We look for the biaxial strain in the (100) plane that brings the mean nearest-neighbour distance of Cd3Te2S (I-4m2) to 2.6921 Å, to within 0.0010 Å, calculating with Stillinger-Weber in LAMMPS 22 Jul 2025. The settings available for the runs were -1, 0, +1 and +2 %, and no others.

The first run, at 0 %, gives 2.6841 Å.
The value so far is too low. Since stretching a crystal usually moves its atoms apart, the next setting should lie on the side that corrects this, so we try +1 %, which gives 2.6922 Å.
With this result inside the tolerance, we can stop the search.